Calculations with PBE in the unnamed plane-wave code are used to find which of 11 crystals with the antifluorite structure has a density of 4.50 g/cm³. Candidates are taken one by one, and a deviation of up to 0.40 g/cm³ is accepted. For each candidate, the mean atomic mass is already available:

```
candidate  mean atomic mass (u)
Pt2Ge                     154.3
Ge2Cl                      60.2
Si2Sn                      58.3
W2Se                      148.9
Cd2Se                     101.3
Ni2Ru                      72.8
Rb2Ir                     121.1
Pd2Ge                      95.2
Ru2Mo                      99.4
Ga2Cd                      84.0
Sn2Se                     105.5
```

In crystals with the antifluorite structure, as earlier results show, the density mostly rises with the mean atomic mass: a higher mean atomic mass goes with a higher density. This guides the search.

First comes Ru2Mo, with a density of 9.73 g/cm³.

The result is above the target. A crystal with a lower mean atomic mass is next, Si2Sn at 58.3 u, and it gives 4.08 g/cm³.

A linear estimate through the last two points gives a mean atomic mass of about 61.4 u. The nearest candidate still untried is Ge2Cl, at 60.2 u, and it gives 4.14 g/cm³.

The result meets the target value 4.50 g/cm³. This crystal is the one sought, found after three runs.